Search for a target transverse speed of sound in a set of crystals that contain germanium

This brief records a search among 8 crystals that contain germanium for a transverse speed of sound of 4.220 km/s (tolerance 0.060 km/s). Each candidate is calculated in turn with SIESTA at the PW91 level.

The table below lists the mean nearest-neighbour distance of each candidate, taken from previous calculations.

\begin{tabular}{lr}
\hline
candidate & mean nearest-neighbour distance (Å) \\
\hline
Ge5C3 (P-43m) & 2.119 \\
ZrGeO4 (Cmmm) & 1.979 \\
LuIn2Ge (P4/mmm) & 3.066 \\
Ca3GeN (Pm-3m) & 2.608 \\
Si3Ge5 (P-43m) & 2.451 \\
Ti2Pt2SiGe (P-4m2) & 2.569 \\
Ca3GeAs (Pm-3m) & 2.970 \\
Ca3GeP (Pm-3m) & 2.912 \\
\hline
\end{tabular}

Among crystals that contain germanium, a larger mean nearest-neighbour distance has in earlier results mostly gone together with a lower transverse speed of sound. The search makes use of this tendency.

The search starts with Ge5C3, and the result is 4.084 km/s.

The value lies below the target. Moving to a smaller mean nearest-neighbour distance, the next choice is ZrGeO4 (mean nearest-neighbour distance: 1.979 Å), with the result 4.247 km/s.

This candidate satisfies the target within the tolerance, which completes the search after two runs.